# Finding the thickness of a film with (001) faces that gives BaSe (rock salt) a wanted minimum direct gap

At which thickness of a film with (001) faces does BaSe (rock salt) have a minimum direct gap of 2.028 eV, within 0.010 eV? We answer this question with PBE calculations in PySCF. Before these calculations, we relax the crystal structures with r2SCAN. We can only run the calculations at 6.7, 10, 13.3 and 16.7 Å.

At 16.7 Å, our first run yields 2.000 eV.

I start at one end of the range, and the result falls short. This leaves settings on one side only. With 10 Å, the value becomes 2.075 eV.

The runs at 10 Å and 16.7 Å fall on opposite sides of the target. We try 13.3 Å in between and get 2.034 eV.

We reach the target at 13.3 Å, with a result of 2.034 eV, after three runs.